To find out which thickness of a hydrogen-capped film with (10-10) faces brought the minimum direct gap of SiC (wurtzite) to 4.052 eV (within 0.020 eV), I did a series of calculations in the unnamed plane-wave code with HSE06. Before these runs, the structures had already been relaxed with PBEsol. Only the settings 8, 10.7, 13.3 and 16 Å were available for runs, so I could not check anything in between.

The first run, at 16 Å, gave 3.914 eV. The result from the first run, made at an end setting, was too low. Because no setting existed past that end, the search could only continue in one direction, and 10.7 Å gave 4.055 eV. That matched the target of 4.052 eV within the tolerance, so I stopped.